The search covers 9 crystals that contain barium. The goal is a Grüneisen parameter of 1.43 within 0.01, calculated for each candidate in turn with LDA in Quantum ESPRESSO 7.5.

Previous calculations supply the bulk modulus of all candidates, listed below.

```
candidate         bulk modulus (GPa)
Ba2TeSe (P4/mmm)               39.12
BaZrO3 (I4/mcm)               169.71
BaF2 (fluorite)                71.86
BaO (rock salt)                86.19
BaS (rock salt)                51.08
BaSe (rock salt)               44.36
BaCl2 (fluorite)               38.97
BaSr3O4 (Pm-3m)                98.18
BaTe (rock salt)               35.55
```

Among crystals that contain barium, those with a higher bulk modulus mostly have a larger Grüneisen parameter in earlier results, and this guides our choice. You start with BaZrO3, which gives 1.70. That is too high, so the next candidate has a lower bulk modulus: BaF2, with 71.86 GPa. It gives 1.58. Too high, so you choose BaTe, whose bulk modulus is lower at 35.55 GPa. The calculation gives 1.43. That matches the target of 1.43, and the search ends after three runs.